Out of 13 crystals of space group P3m1, I wanted one whose effective electron mass came to 0.938 mₑ within 0.010 mₑ. I ran LDA calculations in CP2K, one candidate after another. I used structures that had been relaxed beforehand with PBEsol.

The table below lists the band gap of each candidate, taken from earlier calculations.

| candidate | band gap (eV) |
|---|---|
| Mg2Zn3HgTe6 | 0.5 |
| CdZnS2 | 1.1 |
| SiSnC2 | 1.1 |
| Ga4InBN6 | 0.9 |
| YGa4BN6 | 1.6 |
| ScAl2GaN4 | 2.8 |
| Y2GaN3 | 1.0 |
| Y3AlN4 | 1.6 |
| YAl2Ga3N6 | 2.2 |
| YAlIn2N4 | 0.8 |
| MgZnCdS3 | 0.5 |
| Al2GaP3 | 1.5 |
| YSc2In3N6 | 1.1 |

For crystals of space group P3m1, a larger band gap had mostly gone with a larger effective electron mass in earlier results. I chose candidates with that in mind.

1. The first candidate was YSc2In3N6, and its effective electron mass came out as 0.474 mₑ.
2. The result fell short, so the next pick was YAl2Ga3N6, which has a larger band gap (2.2 eV). That gave 0.250 mₑ.
3. The step to YAl2Ga3N6 led away from the target, against expectation, so the band gap did not tell the whole story. The search continued. Since the value was too low, I went for ScAl2GaN4, with a larger band gap of 2.8 eV. It came out at 0.938 mₑ.

That matched the target of 0.938 mₑ within the tolerance, which made this crystal the answer.